Which of 11 crystals of space group R3 that contain nitrogen has a minimum direct gap of 0.550 eV, within 0.100 eV? Each candidate is calculated in turn. The calculations use PBE in VASP.

Earlier calculations give the mean nearest-neighbour distance of each candidate. The table lists them.

```
candidate	mean nearest-neighbour distance (Å)
Hf3Ge3N8	1.91
Zr3Sn3N8	2.07
Al5BN6	1.77
AlGa5N6	1.94
AlIn2N3	2.01
AlGa2N3	1.93
Al5GaN6	1.91
AlIn5N6	2.06
ScAl5N6	1.92
Sc3Al2GaN6	1.96
Y2Sc3GaN6	2.10
```

Among crystals of space group R3 that contain nitrogen, a larger mean nearest-neighbour distance mostly goes with a smaller minimum direct gap. Earlier results show this. The choice of candidate follows from it.

The opening candidate is AlGa2N3, with a result of 2.412 eV. Too high. The next pick is AlIn5N6, whose mean nearest-neighbour distance is larger, at 2.06 Å. The result is 0.191 eV. The value falls short. A smaller mean nearest-neighbour distance should help. AlIn2N3 has 2.01 Å and gives 0.558 eV. Result for AlIn2N3: 0.558 eV. It meets the target. The search needed three runs.